**Setting the lattice parameter a of Ga2TeSe (P-6m2) by way of the pressure**

The target for Ga2TeSe (P-6m2) is a lattice parameter a of 3.8296 Å, within 0.0040 Å. The setting to find is the pressure, and PET-MAD-S 1.6+D3(BJ) calculations in UPET are used for it. The choice is limited to 0, 1, 2, 3 and 4 GPa. Settings in between can't be run.

At 0 GPa, the result is 3.9146 Å.

So far the result is too high. We know that pressure usually shortens the lattice parameters. That points to 1 GPa, which gives 3.8910 Å.

Going by a straight line through the last two results, the target should be near 3.6 GPa. At 4 GPa, the nearest setting, we get 3.8268 Å.

Good enough. The search is finished.